Finding the biaxial strain in the (100) plane that gives SiSn (Pmma) a chosen volume per atom

The aim is a volume per atom of 25.93 Å³ for SiSn (Pmma), within 0.05 Å³, and the setting to vary is the biaxial strain in the (100) plane. Each run is a GFN1-xTB calculation in tblite. For this question I work with the settings -3.6, -2.4, -1.2 and 0 % only, because those are the ones at which a run can be done.

To start, I take 0 % and get 26.90 Å³. So far the result is too high, and I know that stretching a crystal usually gives it more volume. That points me to -1.2 %. It gives 26.55 Å³. The linear estimate from the last two runs is about -3.3 %. The nearest setting I can use is -3.6 %, and there I obtain 25.91 Å³. This is close enough to the target of 25.93 Å³, and the search ends after three runs.